# Solution: the pressure needed for a given net spin moment per atom of Sr2NiIrO6 (I4/m)

We look for the pressure that brings the net spin moment per atom of Sr2NiIrO6 (I4/m) to 0.409 μB, allowing a deviation of 0.020 μB. Each run uses optB88-vdW in VASP. The crystal structures were relaxed beforehand with PBE. Calculations can only be carried out at the following settings: 0, 4, 8, 12 and 16 GPa.

Starting at 0 GPa, we obtain 0.485 μB. Next comes 4 GPa, which gives 0.483 μB. It is chosen because the first run, made at the extreme setting, gave a value that was too high, so only settings on the opposite side are left to try. The last step went the right way but not far enough, so the next run is at 8 GPa, further on. It gives 0.476 μB. Since the last step helped but fell short, the next run goes further, to 12 GPa, and gives 0.458 μB. The result improved without reaching the target. Continuing in the same direction to 16 GPa yields 0.351 μB. The settings 12 GPa and 16 GPa are neighbours, and the target of 0.409 μB lies between their results, but neither result is within the tolerance. The closer of the two is 12 GPa, with 0.458 μB. A straight line between the two results reaches the target at about 13.8 GPa.